Search over biaxial strain in the (001) plane for a target density in TaNbRu2 (P4/mmm)

For TaNbRu2 (P4/mmm), we look for the biaxial strain in the (001) plane that gives a density of 12.62 g/cm³ within 0.02 g/cm³, using PET-OMat-S calculations in UPET. Runs are possible only at -3.6, -2.4, -1.2 and 0 %, and the search therefore stays within this set.

Starting at 0 %, we find 12.22 g/cm³. The current value is too low. Since stretching a crystal usually lowers its density, the search moves to -2.4 %, which gives 12.48 g/cm³. A linear estimate from the last two runs places the target near -3.7 %. We run at -3.6 %, the closest setting available, and obtain 12.63 g/cm³. At -3.6 % the value is 12.63 g/cm³, close enough to 12.62 g/cm³. The search takes three runs.